The biaxial strain in the (111) plane at which Pd (fcc) reaches the density I was after

Using PBEsol in ABINIT, I looked for the biaxial strain in the (111) plane at which the density of Pd (fcc) equals 11.978 g/cm³ to within 0.020 g/cm³. Only the following settings could be computed: -1.5, -0.75, 0, +0.75 and +1.5 %.

At -1.5 %, the result is 12.342 g/cm³. So far the value was too high. It is well established that stretching a crystal usually lowers its density, so the next setting to try was -0.75 %, and it gave 12.249 g/cm³.

The linear estimate from the last two runs is about +1.44 %. The nearest setting I can use is +1.5 %, which gives 11.979 g/cm³. That result lies within the tolerance, so three runs were all it took.

Laid out in one place, and in the order in which they were made, the runs look like this.

| strain (%) | density (g/cm³) |
|---|---|
| -1.5 | 12.342 |
| -0.75 | 12.249 |
| 1.5 | 11.979 |